I want to know at what biaxial strain in the (100) plane the band gap of KSbSe2 (P2/c) comes to 0.994 eV, within 0.010 eV, and I determine this from PBE calculations run in VASP. My runs are limited to -4.5, -3, -1.5 and 0 %.

At 0 % the result is 1.126 eV.

The first run was at the end of the setting range, and its value was too high. With only one direction left, I moved to -1.5 %, which gave 1.060 eV.

A linear estimate from the last two points puts the target near -3.0 %. I ran the closest setting, -3 %, and got 0.993 eV.

This is close enough to the target of 0.994 eV, and the search ends after three runs.

I list the runs here in the sequence in which I carried them out.

```
strain (%)  band gap (eV)
0                   1.126
-1.5                1.060
-3                  0.993
```